NaLiS2 (P6_3/mmc): choice of biaxial strain in the (0001) plane for a target minimum direct gap

Question: which biaxial strain in the (0001) plane brings the minimum direct gap of NaLiS2 (P6_3/mmc) to 2.88 eV, within 0.01 eV? Method: G0W0@PBE in VASP. The geometries used here come from an earlier relaxation with PBE. Calculations can be run at 0, +0.75, +1.5 and +2.25 % and at no other settings.

The first run, at 0 %, gives 2.83 eV.

An extreme setting was tried first. The value it gave was too low. Only one direction is left open. With +1.5 %, the value is 2.93 eV.

By a straight line through the last two results, the target lies at about +0.75 %. +0.75 % is the nearest setting that can be used. It gives 2.88 eV.

The search ends here, after three runs. The result is within the tolerance.

All runs described above are listed below in the order they were made.

| strain (%) | minimum direct gap (eV) |
|---|---|
| 0 | 2.83 |
| 1.5 | 2.93 |
| 0.75 | 2.88 |